## Locating the pressure that yields a desired phonon-limited resistivity at 300 K for NbC (rock salt)

For NbC (rock salt), we vary the pressure until the phonon-limited resistivity at 300 K matches 17.2 μΩ cm to within 0.1 μΩ cm, calculated with PBEsol in the unnamed code. No setting other than 0, 2.5, 5, 7.5 and 10 GPa can be sampled.

A first calculation at 5 GPa returns 16.5 μΩ cm. With the result below the target and only one point available, a run at 7.5 GPa tests the direction. It returns 15.8 μΩ cm.

Drawing a straight line through the last two results points to about 2.5 GPa. The run at 2.5 GPa, closest to this, gives 17.2 μΩ cm. The search is complete after three runs, since this value matches the target within the tolerance.